Target change in volume per atom of Be2PtRu (P4/mmm): search over pressure

Which pressure gives Be2PtRu (P4/mmm) a change in volume per atom of −1.7 %, within 0.1 %? This is determined with PBEsol in the unnamed plane-wave code. The available settings are limited to 2, 4, 6 and 8 GPa.

Starting at 6 GPa gives −2.4 %. Too low. With one run the direction is unknown, so a second run is made at 8 GPa: −3.1 %. The last two runs, joined by a straight line, put the target at about 4.0 GPa. The run at 4 GPa, nearest available, gives −1.6 %. That is close enough to the target, so the search stops here.